### Finding a target formation energy among crystals that contain vanadium

Finding which of the 8 crystals that contain vanadium has a formation energy of -0.415 eV/atom, within 0.030 eV/atom, meant calculating the candidates one after the other, which I did with r2SCAN in the unnamed plane-wave code.

The following table gives the mean nearest-neighbour distance of all the candidates, as found in earlier calculations.

```
candidate,structure,mean nearest-neighbour distance (Å)
LuVMo2,P2/m,2.661
VRu3,Cu3Au type,2.669
Ti6TaVC4,Cm,2.073
TiVSi4,C2/m,2.461
TiVWSi6,P2,2.496
HfTiV2Si8,Cm,2.471
NbVN2,P3m1,1.896
ScVO4,I4_1/a,1.804
```

Among crystals that contain vanadium, a larger mean nearest-neighbour distance has mostly gone with a higher formation energy in earlier results, which helped decide which candidate to try.

The search began with LuVMo2, at 0.290 eV/atom. To bring the value down, the next candidate needed a smaller mean nearest-neighbour distance, so I took TiVSi4 (2.461 Å), which gave -0.404 eV/atom. That matches -0.415 eV/atom, so this crystal is the one the search was after.